Screening crystals that contain fluorine for a given maximum atomic spin moment

This section asks which of 10 crystals that contain fluorine reaches a maximum atomic spin moment of 4.3 μB, to within 0.1 μB. Candidates are calculated one by one with LAK in VASP. Structural relaxation preceded these calculations and was done with PBEsol.

The candidates are listed below together with their density of states near the Fermi level. Each value is taken from earlier calculations.

```
candidate  structure  DOS within 0.2 eV of the Fermi level (states/eV per atom)
CuF2        P4_2/mnm                                                        0.5
Mn2NF           R-3m                                                        0.7
FeF2        P4_2/mnm                                                        0.4
K2MnCuF6       Fm-3m                                                        0.2
K2MnAgF6       Fm-3m                                                        0.2
K2MnAuF6       Fm-3m                                                        0.1
CrNiF4          Cmmm                                                        0.8
Rb2KVF6        Fm-3m                                                        0.8
Fe2NF           R-3m                                                        0.6
K2LiMnF6       Fm-3m                                                        0.4
```

Earlier results for crystals that contain fluorine point to a relation between density of states near the Fermi level and maximum atomic spin moment. A higher density of states near the Fermi level mostly comes with a smaller maximum atomic spin moment. The search is guided by this relation.

Beginning with CrNiF4, the calculated maximum atomic spin moment is 2.3 μB. A result that is too low calls for a lower density of states near the Fermi level. The candidate FeF2 has 0.4 states/eV per atom. It yields 3.7 μB. Being below the target, this calls for a candidate with a lower density of states near the Fermi level. K2MnCuF6, at 0.2 states/eV per atom, gives 4.3 μB. The result meets the target of 4.3 μB within the tolerance. This crystal is the one sought, and the search ends after three runs.